Choosing the share of Pt replaced by Ru that gives Pt (fcc) its target mean nearest-neighbour distance

We seek the share of Pt replaced by Ru at which Pt (fcc) has a mean nearest-neighbour distance of 2.6994 Å (tolerance 0.0050 Å). The mean nearest-neighbour distance is calculated with PBEsol, using VASP 6.6.1. We may carry out runs at 0, 25, 50, 75 and 100 % and at no intermediate or additional settings.

We start at 0 % and obtain 2.7693 Å. The first run, at the outermost setting, gave a value that is too high. With that, the search can only move in one direction. Next comes 50 %, with a result of 2.7001 Å. The result agrees with the target of 2.6994 Å within the tolerance, so no further runs are needed.